### Al2GaInN4 (P-6m2): the pressure required for a specified lattice parameter c

The question addressed here was at which pressure the lattice parameter c of Al2GaInN4 (P-6m2) would equal 8.77 Å to within 0.01 Å. It was answered with r2SCAN calculations in VASP 6.6.1. The grid of settings comprised 0, 2, 4, 6 and 8 GPa only.

At 0 GPa, the initial calculation yielded 8.97 Å.

The result was too high. It is known that pressure usually shortens the lattice parameters. The search therefore moved to 4 GPa, and this run gave 8.86 Å.

The straight line through the previous two runs crossed the target at about 7.3 GPa. At 8 GPa, the setting nearest to this, the value was 8.77 Å.

This was within the tolerance, and the search ended.

The following table summarizes every run carried out for this section, in chronological order.

| pressure (GPa) | c (Å) |
|---|---|
| 0 | 8.97 |
| 4 | 8.86 |
| 8 | 8.77 |